A survey of crystals of space group R-3m for a chosen mean nearest-neighbour distance

Our goal is a mean nearest-neighbour distance of 2.060 Å, within 0.030 Å, and the candidates are 11 crystals of space group R-3m. Each is calculated separately with SevenNet-l3i5 using SevenNet 0.13.0. The following table gives the known mean atomic mass of each candidate.

| candidate | mean atomic mass (u) |
|---|---|
| NiIr | 125 |
| Mg4Cd3O7 | 39 |
| CuRhO2 | 50 |
| Ni2Cu3Rh3 | 77 |
| Mg2Pt3O8 | 59 |
| FeNi2Pt | 92 |
| TaNb | 137 |
| Zr4HfO10 | 47 |
| Li2Pd3SeO8 | 39 |
| Mg4Hg3O7 | 58 |
| RuRe | 144 |

For crystals of space group R-3m, earlier results suggest that the mean atomic mass and the mean nearest-neighbour distance tend to rise together: a higher mean atomic mass mostly comes with a larger mean nearest-neighbour distance. This guides the choice of candidates.

The search begins with CuRhO2, which yields 1.901 Å. That result is too low, so a crystal with a higher mean atomic mass comes next: Mg2Pt3O8, whose mean atomic mass is 59 u. It gives 2.063 Å. With that, the search is over, since this crystal matches the target within the tolerance after two runs.